# Finding a crystal with a given minimum direct gap among crystals that contain chlorine

Below, 11 crystals that contain chlorine are examined one at a time until one has a minimum direct gap within 0.2 eV of 1.0 eV. Each minimum direct gap is calculated with r2SCAN in VASP. The atomic positions and cell shapes were taken from a prior relaxation with PBE+D3(BJ). The mean atomic mass of each candidate is already known and is listed below.

| candidate | structure | mean atomic mass (u) |
|---|---|---|
| ZrTiN2Cl2 | P2/m | 40 |
| AlClO | Pmmn | 26 |
| LiGaCl4 | C2/m | 36 |
| VInN2Cl2 | Cm | 44 |
| AlCuBr2Cl2 | Cm | 54 |
| CaCl2 | R-3m | 37 |
| CuBiSCl2 | Cmcm | 75 |
| NaBiCl4 | C2/m | 62 |
| SnCl4 | P2/c | 52 |
| InAgCl4 | C2/m | 61 |
| SiPbCl6 | P312 | 56 |

Earlier results for crystals that contain chlorine show that those with a higher mean atomic mass mostly have a smaller minimum direct gap. This guides the choice of the next candidate.

1. First we calculate VInN2Cl2, which gives 1.7 eV.
2. Since the result exceeds the target, the next choice is SnCl4, whose mean atomic mass of 52 u is higher. It yields 2.7 eV.
3. Contrary to the rule of thumb, SnCl4 takes us further from the target. The mean atomic mass clearly does not decide everything, and we carry on. Since the result exceeds the target, the next choice is NaBiCl4, whose mean atomic mass of 62 u is higher. It yields 3.1 eV.
4. The result for NaBiCl4 moved away from the target, against the rule of thumb, so the mean atomic mass is not all that counts. The search continues. Since the result exceeds the target, the next choice is CuBiSCl2, whose mean atomic mass of 75 u is higher. It yields 0.9 eV.

That matches the target of 1.0 eV, so this crystal is the one sought.